Volume per atom of SnBi2P2I2 (R3m) as a function of pressure

The aim is to find the pressure for which SnBi2P2I2 (R3m) has a volume per atom of 27.02 Å³, with a tolerance of 0.20 Å³. Each run is a calculation with PBE+D3(BJ) in Quantum ESPRESSO 7.5. Results can be looked up for the settings 0, 1.5, 3 and 6 GPa, but not for any intermediate setting.

We start at 0 GPa, which gives 28.54 Å³. Given that the value is too high and that pressure lowers the volume per atom, the appropriate next setting is 3 GPa. It yields 26.72 Å³. The runs at 0 GPa and 3 GPa fall on either side of the target. A run at 1.5 GPa, in between, gives 27.53 Å³. The search ends without a match. Between 1.5 GPa and 3 GPa the result crosses 27.02 Å³, yet both miss the tolerance. 3 GPa comes closest, giving 26.72 Å³. By linear interpolation, the target would be reached near 2.4 GPa.